Using VASP at the PBE+D3(BJ) level, we search for the strain along [001] under uniaxial stress that brings the uniaxial stress of VW2MoS8 (Pmm2) to -4.447 GPa within 0.400 GPa. The accessible settings are limited to -2, -1, +1 and +2 %.

Initially, at -1 %, the value is -2.225 GPa. Physical reasoning sets the next step: more stretching needs more tensile stress. As the value is too high, the search continues at -2 % and obtains -4.540 GPa. This value is within the tolerance, and the search stops here after two runs.